Using optB88-vdW in VASP, we search for the strain along [111] under uniaxial stress at which the minimum optical phonon frequency of Mg2Si (antifluorite) equals 253.56 cm⁻¹ to within 0.50 cm⁻¹. The calculations, however, can be carried out only at 0, +0.8, +1.6 and +2.4 %, so any answer has to come from among these settings.

The search opens with a run at 0 %, which gives 256.97 cm⁻¹.

The first run was made at one end of the range of settings, and its value came out too high. Only settings on one side of it are left to try, so we turn next to +1.6 %, which gives 250.57 cm⁻¹.

The straight line through the two most recent runs crosses the target at about +0.85 %. Taking the closest available setting, +0.8 %, we find 253.75 cm⁻¹.

This meets the target of 253.56 cm⁻¹ within the tolerance, which brings the search to an end.